We want the pressure at which the elastic constant C12 of W (bcc) comes to 250 GPa, give or take 1 GPa, and we are finding it with PET-OMAD-S in UPET. Runs are only possible at 0, 2, 4 and 8 GPa.

The first run, at 0 GPa, gives 222 GPa. A value that is too low from the very end of the range narrows things down to one side. Our next run therefore used 4 GPa, and it returned 236 GPa. From the last two points, a straight line hits the target at roughly 8.0 GPa. The closest setting on offer is 8 GPa, with a result of 250 GPa. This is close enough to the target of 250 GPa, and we stop after three runs.